### Matching a required mean nearest-neighbour distance within a set of crystals of space group R3m

Among 11 crystals of space group R3m, we look for one whose mean nearest-neighbour distance is 2.00 Å, to within 0.03 Å. Each candidate is calculated in turn with SevenNet-0, using SevenNet. The table below gives the mean atomic mass of each candidate, which is known beforehand.

```
candidate    mean atomic mass (u)
In2PN                       68.66
MgZn3O4                     35.56
TiMoGe                      72.15
SnSeS                       76.58
Mg2Zn3Se2S3                 49.89
GaAgSbCl                    83.70
Mg2ZnCd2Te5                 97.68
Cd3PbS4                     84.08
ZrHf2CN                     94.84
CsClO3                      43.27
GeSn2N4                     52.30
```

The choice is guided by what earlier results show for crystals of space group R3m: a higher mean atomic mass usually comes with a larger mean nearest-neighbour distance.

The first candidate is TiMoGe, whose mean nearest-neighbour distance comes out as 2.60 Å. This is too high, so the next candidate should have a lower mean atomic mass: MgZn3O4, with a mean atomic mass of 35.56 u. It gives 2.00 Å. With this, the crystal that matches the target of 2.00 Å has been found.